Setting the density of TaNbO4 (Pmmm) by adjusting the strain along [010] under uniaxial stress

Question: for which strain along [010] under uniaxial stress is the density of TaNbO4 (Pmmm) equal to 7.979 g/cm³, within 0.010 g/cm³? I settle it with calculations at the r2SCAN level in VASP 6.6.1. Runs are only possible at -2.4, -1.2, 0, +1.2 and +2.4 %.

At 0 % I obtain 7.933 g/cm³. With the value too low, I use the fact that stretching a crystal usually lowers its density and pick -1.2 % next. This gives 7.980 g/cm³. I am now within the tolerance of the target and stop after two runs.